Which crystal, of 15 indium vacancies, reaches a defect formation energy of 5.7 eV, within 0.4 eV? Candidates are calculated singly with r2SCAN in VASP 6.6.1. Earlier calculations give the outward shift of the neighbours of each candidate:

\begin{tabular}{lrrr}
\hline
candidate & crystal structure & defect & mean outward shift of neighbours (Å) \\
\hline
GaIn2Te3 & P-3m1 & In vacancy, cell of 23 atoms & 0.1 \\
Y3InC & Pm-3m & In vacancy, cell of 34 atoms & 0.1 \\
GaIn3P4 & Cm & In vacancy (site 1 of 3), cell of 31 atoms & -0.1 \\
InAg3 & P-3m1 & In vacancy, cell of 35 atoms & -0.1 \\
ScInN2 & P3m1 & In vacancy (site 2 of 3), cell of 35 atoms & 0.1 \\
InAlN2 & P3m1 & In vacancy, cell of 35 atoms & 0.0 \\
Sc2GaInO6 & R3 & In vacancy, cell of 39 atoms & 0.2 \\
In6AsP5 & C222 & In vacancy (next to 4 P), cell of 23 atoms & -0.1 \\
Mg3In2SiO8 & Cm & In vacancy (site 1 of 2), cell of 27 atoms & 0.2 \\
InBSbP & R3m & In vacancy, cell of 27 atoms & -0.3 \\
YInO3 & R32 & In vacancy, cell of 29 atoms & 0.3 \\
Li3In & I4/mmm & In vacancy, cell of 31 atoms & 0.0 \\
LaIn3 & Cu3Au type & In vacancy, cell of 31 atoms & 0.0 \\
GaIn2Sb3 & P3m1 & In vacancy (site 1 of 2), cell of 23 atoms & -0.3 \\
AlInAs2 & Cm & In vacancy (site 2 of 3), cell of 23 atoms & -0.2 \\
\hline
\end{tabular}

For indium vacancies, earlier results link a larger outward shift of the neighbours to a higher defect formation energy in most cases, which helps pick the next candidate. First: the In vacancy in Mg3In2SiO8. Result: 9.5 eV. Above the target. The In vacancy in InAlN2 has a smaller outward shift of the neighbours, 0.0 Å, and gives 5.9 eV. This crystal meets the target of 5.7 eV, and the search ends after two runs.